Tuning the birefringence of AgCl (rock salt) by biaxial strain in the (111) plane

This search determines the biaxial strain in the (111) plane that brings the birefringence of AgCl (rock salt) to 0.018, within 0.003. Calculations use PBE and are performed in Quantum ESPRESSO. Runs are available only at the following settings: -3, -2, -1 and 0 %.

The initial calculation at 0 % yields 0.000. The first run used a setting at one end of the available range and gave a value below the target. Only settings on one side remain. The next run uses -2 % and gives 0.038. From a linear estimate the target lies at about -0.9 %. At -1 %, the nearest available setting, the value is 0.020. This value lies within the tolerance around the target of 0.018, so the search stops here.